**Finding the strain along [0001] under uniaxial stress that gives SiGe5Sn2 (P3m1) a wanted volume per atom**

At which strain along [0001] under uniaxial stress does the volume per atom of SiGe5Sn2 (P3m1) reach 26.68 Å³, within 0.02 Å³? This is answered with PET-OMat-S calculations in UPET 0.3.1. Only the following settings can be run: 0, +0.75, +1.5 and +2.25 %.

Starting at 0 %, the value comes out as 26.54 Å³.

Current value: too low. Because stretching a crystal usually gives it more volume, the search moves toward +0.75 %. Result: 26.67 Å³.

Since this lies within the tolerance, the setting is accepted and the search ends.